### Which of the crystals that contain lutetium comes closest to a target band gap

Among 9 crystals that contain lutetium, which one reaches a band gap of 2.169 eV, within 0.100 eV? Candidates are calculated one by one with PBE in SIESTA. Structures came from an earlier relaxation with PBEsol. Each candidate's mean atomic mass is already available and listed here.

```
candidate	structure	mean atomic mass (u)
LuOs2Si2	I4/mmm	122.3
RbLuS2	R-3m	81.1
LuScGa2O6	P-3m1	45.5
LuTiH4	P4/mmm	37.8
LuGaO3	P6_3/mmc	58.5
LuMgIn3Tl3	P-4m2	144.6
KLuS2	R-3m	69.5
CsLuS2	R-3m	93.0
LuNbSi2O8	I-4m2	37.7
```

Going by earlier results for crystals that contain lutetium, those with a higher mean atomic mass mostly have a smaller band gap. This guides which one to try.

For LuMgIn3Tl3, the first candidate, the calculation gives 0.000 eV. To bring the value up, RbLuS2 is next, as its mean atomic mass is lower (81.1 u). The result is 2.124 eV. With that, the search is over, since this crystal meets the target within tolerance.